Searching among crystals of three elements for a chosen density

The task is to pick out, from 10 crystals of three elements, one that has a density of 4.637 g/cm³ within 0.500 g/cm³. We calculate the density for a single candidate at a time with PET-MAD-S 1.6, run in UPET 0.3.1. The table below gives the mean atomic mass of each candidate, a value we already know before the search begins.

\begin{tabular}{lrr}
\hline
candidate & structure & mean atomic mass (u) \\
\hline
Na4SeS & P4/mmm & 33.8 \\
Ga5SbP4 & Imm2 & 59.4 \\
AlCuAg2 & Pmm2 & 76.6 \\
SrMgF4 & R-3m & 31.3 \\
TiTa5C6 & Pmmm & 85.4 \\
Ru4GeSn3 & R3 & 104.1 \\
NbPtRh2 & P4/mmm & 123.5 \\
PtRu2W & Heusler & 145.3 \\
NbW2Mo & Cmm2 & 139.1 \\
InAu6Sn & P4/mmm & 176.9 \\
\hline
\end{tabular}

Earlier work on crystals of three elements shows a trend that helps here, since a higher mean atomic mass tends to come with a higher density. Following this trend, we can pick the next candidate more sensibly. A first calculation for Na4SeS gives 2.303 g/cm³. Since the result is too low, the next candidate should have a higher mean atomic mass. AlCuAg2, at 76.6 u, gives 8.417 g/cm³. Estimate by straight line: mean atomic mass ≈ 50.1 u. Next Ga5SbP4 (59.4 u): 4.545 g/cm³. That is close enough to 4.637 g/cm³, which makes this crystal the one we wanted. We needed three runs to find it.